Finding the pressure at which Cr2Al (I4/mmm) has the desired mean nearest-neighbour distance

The task is to find the pressure that gives Cr2Al (I4/mmm) a mean nearest-neighbour distance of 2.444 Å within 0.003 Å. Each run is a PET-OMat-S calculation in UPET 0.3.1. Only 0, 2, 4 and 6 GPa are available as settings for the runs.

The first run is at 2 GPa and gives 2.453 Å. So far the value is too high. The next setting follows from the fact that pressure usually brings the atoms closer together, which points to 4 GPa. Its result is 2.443 Å. That is within the tolerance, so the search stops here. Between the calculated points, 2.444 Å would be hit at about 3.80 GPa.